### A search among crystals that contain scandium for a chosen minimum direct gap

My question here is which of 11 crystals that contain scandium reaches a minimum direct gap of 1.197 eV, with a tolerance of 0.100 eV. I answered it by calculating candidates one after another with r2SCAN in VASP. The following table summarises the formation energy of each candidate, taken from calculations carried out earlier.

```
candidate           formation energy (eV/atom)
Sc2O3 (C2/m)                            -3.810
YScO3 (R-3c)                            -3.805
MgSc2C2 (P-6m2)                         -0.016
ScIn2N3 (P-3m1)                         -0.693
Sc2AlGaS6 (Cm)                          -1.513
ScCuTe2 (P3m1)                          -0.911
YSc2InN4 (Pmmm)                         -1.537
Ba2ScNbO6 (P4/mmm)                      -3.413
ScIn2Cu3O6 (C2/m)                       -1.756
Sc2TaBiO8 (I-4)                         -2.783
Na2LiScCl6 (Fm-3m)                      -2.118
```

For crystals that contain scandium, previous results indicate that the minimum direct gap is mostly smaller when the formation energy is higher. This tells me which candidate to take next.

The search starts with Sc2O3. Its minimum direct gap is 4.471 eV.

Since the value exceeds the target, the next candidate should have a higher formation energy. I chose ScCuTe2 (-0.911 eV/atom) and obtained 0.945 eV.

A linear estimate from the last two results places the target near a formation energy of -1.118 eV/atom. The closest remaining candidate is Sc2AlGaS6 (-1.513 eV/atom), which gives 1.140 eV.

With 1.140 eV, Sc2AlGaS6 lies within the tolerance of the target, and the search ends after three runs.